The aim is to find the pressure at which BiSbTe2O2 (Cmmm) has a volume per atom of 23.2 Å³, to within 0.1 Å³. Each trial setting is calculated with PET-OMat-S using UPET. Runs are available at 0, 1.5, 3, 4.5 and 6 GPa and at no other settings.

Starting at 0 GPa, we get a result of 24.3 Å³. The value obtained so far is too high. Since pressure lowers the volume per atom, the next run uses 3 GPa, which gives 23.2 Å³. With this result inside the tolerance, we stop after two runs.